For GeSe (rock salt), we look for the pressure that gives a lattice parameter a of 5.524 Å (within 0.005 Å). Calculations with PBEsol in GPAW will tell us. The available settings are 0, 1, 2 and 4 GPa. No values in between can be computed here.

First try: 0 GPa. This gives 5.553 Å. We are too high at the moment. Recall that pressure usually shortens the lattice parameters. This points us to 1 GPa, which gives 5.527 Å. That meets the tolerance. No further runs are needed.